**Finding the biaxial strain in the (0001) plane that gives EuMg2Bi2 (P-3m1) a chosen volume per atom**

For EuMg2Bi2 (P-3m1), we want the biaxial strain in the (0001) plane that gives a volume per atom of 30.753 Å³ within 0.060 Å³. Calculations with PBEsol in VASP settle this. Keep in mind that runs can be done only at 0, +0.8, +1.6 and +2.4 %.

The first run, at 0 %, gives 30.067 Å³. The current result is too low. We know that stretching a crystal usually gives it more volume, so we move to +0.8 %, and the value there is 30.369 Å³. A straight line through the last two runs reaches the target at about +1.82 %. The nearest available setting is +1.6 %, which gives 30.647 Å³. We are closer, but not there yet. Going further, to +2.4 %, gives 30.938 Å³. Between +1.6 % and +2.4 % the result crosses the target of 30.753 Å³, yet neither setting is close enough. The best we can offer is +1.6 %, which gives 30.647 Å³. Interpolating linearly between the two gives an estimate of about +1.89 %.

All of the runs mentioned so far are collected below in the order they were made.

| strain (%) | volume per atom (Å³) |
|---|---|
| 0 | 30.067 |
| 0.8 | 30.369 |
| 1.6 | 30.647 |
| 2.4 | 30.938 |